This search determines which of 12 crystals of space group I4/mmm reaches a maximum zone-centre phonon frequency without LO shift of 249.7 cm⁻¹ within 20.0 cm⁻¹. The maximum zone-centre phonon frequency without LO shift is obtained with PET-MAD-S 1.6 in UPET, for one candidate per run. The candidates and their bulk modulus, as obtained in earlier calculations:

\begin{tabular}{lr}
\hline
candidate & bulk modulus (GPa) \\
\hline
ZrNb2CN2 & 239.6 \\
Hf4CN2 & 191.2 \\
TiMo2 & 161.6 \\
K2Na3I5 & 15.2 \\
HfTi2N3 & 239.3 \\
Hf2Ta3C5 & 241.9 \\
V2In & 142.2 \\
Pb4CI4 & 33.8 \\
SrLaBi & 34.2 \\
Sr2HfSe4 & 53.4 \\
Nb2VCN2 & 254.0 \\
Bi2TeO2 & 72.2 \\
\hline
\end{tabular}

In earlier results for crystals of space group I4/mmm, crystals with a higher bulk modulus mostly also had a higher maximum zone-centre phonon frequency without LO shift, and this is used to direct the search.

1. Candidate 1: Hf2Ta3C5. Calculated maximum zone-centre phonon frequency without LO shift: 607.9 cm⁻¹.
2. Above target. Selecting a lower bulk modulus: Bi2TeO2, bulk modulus 72.2 GPa, result 392.6 cm⁻¹.
3. To lower the result, K2Na3I5 is chosen, whose bulk modulus is lower (15.2 GPa). Its value is 165.2 cm⁻¹.
4. The two most recent results, on a straight line, reach the target at a bulk modulus of approximately 36.4 GPa. Calculated next: SrLaBi (34.2 GPa), with 117.7 cm⁻¹.
5. The value for SrLaBi deviates from the trend expected from its bulk modulus. Factors other than bulk modulus evidently contribute. The search goes on. To raise the result, Sr2HfSe4 is chosen, whose bulk modulus is higher (53.4 GPa). Its value is 242.0 cm⁻¹.

The value lies within the tolerance around the target of 249.7 cm⁻¹, so this crystal is the one sought.